Which pressure brings the band gap of W2Te3Se (P3m1) to 0.537 eV? We accept anything within 0.010 eV. To find out, we run PBE+D3(BJ) in VASP. There are runs at 0, 1.5, 3 and 4.5 GPa. Those are the only settings we can use.

The search begins at 0 GPa, which gives 0.624 eV.
With the extreme setting yielding an excessive value in the first run, the remaining candidates all lie on a single side. The subsequent calculation at 3 GPa returns 0.456 eV.
From a straight line through the last two runs, the target sits at roughly 1.6 GPa. Running at 1.5 GPa, the closest option, gives 0.533 eV.
This is close enough to 0.537 eV. We are done, after three runs.